**Choosing the strain along [100] under uniaxial stress that gives NiCu3 (I4/mmm) a target Fermi velocity**

Suppose we need NiCu3 (I4/mmm) with a Fermi velocity of 5.801 ×10⁵ m/s, within 0.003 ×10⁵ m/s. Which strain along [100] under uniaxial stress achieves this? Calculations with r2SCAN in GPAW 26.7.0 will tell. Calculations are available only at the following settings: -2, -1, 0, +1 and +2 %.

Starting at +2 %, the calculation yields 5.901 ×10⁵ m/s. Here the first result is too high, and it came from an extreme setting. That leaves settings on one side only. Taking 0 % next, we obtain 5.835 ×10⁵ m/s. Drawing a straight line through the last two points gives an estimate of about -1.0 %. We run the nearest setting, -1 %, and get 5.811 ×10⁵ m/s. The last step helped but did not go far enough. At -2 % the result is 5.795 ×10⁵ m/s. Here the search ends without success. The results for -2 % and -1 %, two neighbouring settings, bracket the target of 5.801 ×10⁵ m/s, and neither is close enough. We report -2 % as the closest, with 5.795 ×10⁵ m/s. A straight line between the two would reach the target at about -1.6 %.